The task is to identify which of 9 crystals that contain bismuth has a band gap of 0.754 eV, within 0.060 eV. The band gap is calculated for one candidate at a time with PBE in VASP 6.6.1.

Known values of the mean atomic mass for the candidates are as follows.

| candidate | structure | mean atomic mass (u) |
|---|---|---|
| LaTi2BiO6 | R32 | 54 |
| Al3BiO6 | Cm | 39 |
| CuBiCl4 | R-3m | 69 |
| KScTaBiO6 | P4mm | 57 |
| NaGaBiI | P6_3mc | 107 |
| Na2MnZnBi2 | P-4m2 | 97 |
| CuBiBr4 | R-3m | 99 |
| SrSnBi2O6 | R32 | 72 |
| Ag3Bi2PS6 | P-3m1 | 80 |

Previous results for crystals that contain bismuth suggest that a higher mean atomic mass is mostly accompanied by a smaller band gap. The next candidate is chosen on this basis.

For Na2MnZnBi2, the first candidate, the calculated band gap is 0.000 eV.

To raise the result, the next crystal has a lower mean atomic mass: SrSnBi2O6, at 72 u. Its calculation gives 0.685 eV.

The linear estimate based on the last two results corresponds to a mean atomic mass of approximately 69 u. The next candidate is therefore CuBiCl4, with 69 u, which gives 0.755 eV.

This crystal meets the target of 0.754 eV within the tolerance and is the one sought.